## Biaxial strain in the (001) plane and the volume per atom of Zr4TiN5 (C2/m)

This section records a search for the biaxial strain in the (001) plane at which the volume per atom of Zr4TiN5 (C2/m) equals 12.14 Å³ to within 0.03 Å³. All runs used PET-OMat-S in UPET. I can only run the calculation at the following settings: -1.5, 0, +1.5 and +3 %.

A first calculation at 0 % gives 11.69 Å³.
The current value is too low. From physics, stretching a crystal usually gives it more volume. The next setting is therefore +3 %, and there the value is 12.16 Å³.
This is within the tolerance, so I ended the search here.
From an interpolation between the runs, I estimate that exactly 12.14 Å³ is reached near +2.87 %.